## Selecting a crystal by density from crystals of three elements

Which of 17 crystals of three elements comes to a density of 11.9 g/cm³, within 0.3 g/cm³? Calculations with r2SCAN in VASP, made one candidate at a time, answer this. The following table gives the known mean atomic mass for every candidate.

| candidate | mean atomic mass (u) |
|---|---|
| TiWO5 (Pm) | 44.53 |
| Ba2CdN2 (I4/mmm) | 83.02 |
| Hg2SeS (Pmmn) | 128.05 |
| Ti3VSi8 (Amm2) | 34.94 |
| AlWO4 (Cmmm) | 45.80 |
| CsSeN (Amm2) | 75.30 |
| HfGaNi (P-62m) | 102.30 |
| MnCo2Pb (Heusler) | 95.00 |
| MgSiN2 (R3m) | 20.10 |
| Ti3TaSi4 (Pmm2) | 54.61 |
| Si2N2O (Cmc2_1) | 20.04 |
| CdGeN2 (R-3m) | 53.26 |
| Sc3InN (Pm-3m) | 52.74 |
| Al4AsP3 (Amm2) | 34.47 |
| ScNbO4 (P2/c) | 33.64 |
| YInAu2 (Heusler) | 149.42 |
| Li3SbS3 (R-3) | 34.11 |

In earlier results for crystals of three elements, those with a higher mean atomic mass mostly had a higher density. I relied on this when choosing the next candidate. A first calculation for Ti3VSi8 gave 4.2 g/cm³. To bring the value up, I chose Hg2SeS, whose mean atomic mass is higher at 128.05 u. Its result was 9.5 g/cm³. This is too low, so I turned to a crystal with a higher mean atomic mass: YInAu2, whose mean atomic mass is 149.42 u. It gave 11.8 g/cm³. With this result inside the tolerance, this crystal is the one sought, found after three runs.